Tuning the band gap of NaBiO2 (C2/c) by strain along [001] under uniaxial stress

The question is at which strain along [001] under uniaxial stress the band gap of NaBiO2 (C2/c) reaches 0.812 eV, within 0.005 eV. I answer it with PBE+D4 calculations in CP2K. I can run the calculations only at the following settings: -1.5, -0.75, 0, +0.75 and +1.5 %.

Run 1 is at 0 %. It gives 0.867 eV. This is too high. With only one run, I cannot tell which way to go, so I try -1.5 % next. It gives 0.918 eV. The linear estimate from the last two runs is about +1.62 %. The closest setting is +1.5 %. It gives 0.811 eV. The run at +1.5 %, with 0.811 eV, meets the target of 0.812 eV. The search is finished after three runs.

The table below lists all runs described above, in the order in which I made them.

```
strain (%)  band gap (eV)
0                   0.867
-1.5                0.918
1.5                 0.811
```